The question here is which of 16 crystals that contain sulfur has a maximum zone-centre phonon frequency without LO shift of 466.82 cm⁻¹, within 10.00 cm⁻¹. The maximum zone-centre phonon frequency without LO shift is calculated with MACE-MPA-0 in MACE, for one candidate at a time. The table below gives the mean nearest-neighbour distance of every candidate, taken from earlier calculations.

| candidate | mean nearest-neighbour distance (Å) |
|---|---|
| PbSnS2 (R-3m) | 2.954 |
| Y2GeS4 (I-4m2) | 2.719 |
| Cd5PbSe4S2 (Cm) | 2.657 |
| NiPdRh4S8 (F-43m) | 2.302 |
| Mg4ZnS5 (I4/m) | 2.582 |
| Ge7Se5S2 (R-3m) | 2.788 |
| MgMnSeS (R3m) | 2.656 |
| Al2CS (P3m1) | 2.031 |
| Rb4SeS4 (P-43m) | 2.821 |
| Ag2WSnS6 (R3) | 2.439 |
| Sc2SO2 (I4/mmm) | 2.261 |
| MgHfCu2S4 (P-3m1) | 2.229 |
| CdHg2Se2S (Imm2) | 2.635 |
| MgTi4ZnS8 (F-43m) | 2.384 |
| GaCuS2 (P6_3/mmc) | 2.210 |
| Sc3Sb2S (P-3m1) | 2.798 |

Earlier results for crystals that contain sulfur show that those with a larger mean nearest-neighbour distance mostly have a lower maximum zone-centre phonon frequency without LO shift. This guides the choice among the candidates.

1. We begin with Al2CS, for which the calculation gives 705.48 cm⁻¹.
2. Being too high, this points towards a larger mean nearest-neighbour distance. The candidate Ag2WSnS6, with a mean nearest-neighbour distance of 2.439 Å, gives 376.40 cm⁻¹.
3. A straight line through the last two results puts the target at a mean nearest-neighbour distance of about 2.327 Å. Of the candidates left, NiPdRh4S8 comes nearest, with 2.302 Å, and it gives 329.52 cm⁻¹.
4. With NiPdRh4S8 the result moves away from the target rather than towards it. The mean nearest-neighbour distance is thus not all that matters, though it still guides the further search. To raise the result, a crystal with a smaller mean nearest-neighbour distance is chosen, namely GaCuS2 at 2.210 Å, and it yields 463.24 cm⁻¹.

This is the crystal that was sought, and the search ends here.